Here the target is a band gap of 3.323 eV, within 0.100 eV. There are 8 crystals of space group Fd-3m to choose from. We work through them one at a time with LDA in VASP.

Each candidate's mean nearest-neighbour distance is already known from earlier work. Here they are.

| candidate | mean nearest-neighbour distance (Å) |
|---|---|
| NaAg3S2 | 2.493 |
| Si3N4 | 1.798 |
| TiTe2 | 2.728 |
| CO2 | 1.359 |
| CsSbP2 | 3.006 |
| Co | 2.361 |
| NaAu3S2 | 2.475 |
| CoRh | 2.562 |

Earlier work on crystals of space group Fd-3m helps here. In those crystals, the band gap mostly falls as the mean nearest-neighbour distance rises. So we pick candidates accordingly.

The first candidate is NaAg3S2. Its band gap comes out at 1.015 eV. The value falls short. We choose Si3N4 next, since its mean nearest-neighbour distance, 1.798 Å, is smaller. It gives 3.332 eV. The search ends here. This crystal is the one.